The task is to find, among 13 crystals of four elements, a crystal whose effective electron mass is 0.60 mₑ to within 0.02 mₑ. Each candidate is calculated separately using the unnamed plane-wave code with r2SCAN. Earlier calculations already provide the band gap of each candidate. I list these values here.

| candidate | structure | band gap (eV) |
|---|---|---|
| Sr2CaMgF8 | I4/mmm | 7.02 |
| KNa2AgO2 | I4mm | 2.19 |
| YSc3InN5 | I4mm | 0.57 |
| LiTaTeO6 | Imma | 3.06 |
| YScAl2O6 | P-3m1 | 4.67 |
| AlGaInAs3 | Cc | 1.12 |
| BaSrIn2O5 | Cc | 1.49 |
| ScGa4In3O12 | C2/m | 2.58 |
| LaYAl2O6 | Imm2 | 4.67 |
| AlGa3As2P2 | P-1 | 0.70 |
| ScAlGaN3 | C2/c | 2.41 |
| Al2Cd3SnO8 | Cm | 1.40 |
| Mg2BeCd2Te5 | R3m | 1.96 |

For crystals of four elements, the effective electron mass is mostly larger where the band gap is larger, according to earlier results. This guided my choice. First I calculated AlGaInAs3, and the effective electron mass is 0.07 mₑ. Since the result is too low, I moved to YScAl2O6, whose band gap is larger at 4.67 eV. The result is 0.44 mₑ. The value is below the target. I therefore chose Sr2CaMgF8, with its larger band gap of 7.02 eV, and got 0.59 mₑ. This crystal is the one that matches the target of 0.60 mₑ, so the search is complete.